# Searching over the biaxial strain in its plane for a wanted mean nearest-neighbour distance of MoS2 (single layer)

At which biaxial strain in its plane does the mean nearest-neighbour distance of MoS2 (single layer) reach 2.4152 Å, within 0.0010 Å? We answer this with calculations using PBE in VASP. Only a fixed set of settings is available. These are -2, -1, 0, +1 and +2 %.

A first run at -2 % gives 2.4073 Å. So far the result is too low. Since stretching a crystal usually moves its atoms apart, we move to 0 %. The result is 2.4170 Å. The runs at -2 % and 0 % bracket the target. We try -1 %, which lies between them. The result is 2.4120 Å. Here the target of 2.4152 Å lies between two neighbouring settings, -1 % and 0 %. Neither of their results is within the tolerance. Of the two, 0 % comes closest, at 2.4170 Å. Interpolating linearly, the target would be met at about -0.4 %.